The mean nearest-neighbour distance of GaAlN2 (Cm) is to be brought to 1.9171 Å, within 0.0010 Å. The required biaxial strain in the (100) plane is found by runs with r2SCAN, done in VASP. Runs are possible only at -0.75, 0, +0.75 and +1.5 %.

First, 0 % is tried. It gives 1.9025 Å. +0.75 % is chosen next. The reason is that the current value is too low and stretching a crystal usually moves its atoms apart. The run at +0.75 % gives 1.9107 Å.

A straight line through the last two runs reaches the target at about +1.34 %. The nearest available setting is +1.5 %. It gives 1.9176 Å. The result is close enough to 1.9171 Å, and the search is complete.